## Adjustment of pressure toward a set mean nearest-neighbour distance for LiNb2AlO6 (Pmm2)

The aim was to find the pressure at which the mean nearest-neighbour distance of LiNb2AlO6 (Pmm2) reached 1.8494 Å, within 0.0005 Å. Calculations with PBEsol in VASP were used. Runs were possible only at 0, 2, 4, 6 and 8 GPa.

Run 1 was made at 0 GPa and gave 1.8525 Å.

The value so far was too high. Since pressure usually brings the atoms closer together, the next run used 4 GPa, which gave 1.8479 Å.

From a straight line through the last two points, the target lay at about 2.7 GPa. A run at the nearest available setting, 2 GPa, returned 1.8504 Å.

Between 2 GPa and 4 GPa, adjacent among the available settings, the result passed through 1.8494 Å. Neither run was within the tolerance, however. The best was 2 GPa (1.8504 Å). Linear interpolation placed the target at roughly 2.8 GPa.